In this example, runs with MACE-MPA-0 in MACE 0.3.16 are made at different settings of pressure until the lattice parameter c of ScMn2CuS4 (P4/mmm) lies within 0.01 Å of 6.78 Å. The setting can take only the values 0, 2, 4 and 8 GPa, and each run uses one of these.

Starting at 2 GPa, the calculation gives 6.70 Å.

The value so far is too low. Since pressure usually shortens the lattice parameters, the next setting is 0 GPa, which gives 6.78 Å.

This is within the tolerance, so the search ends.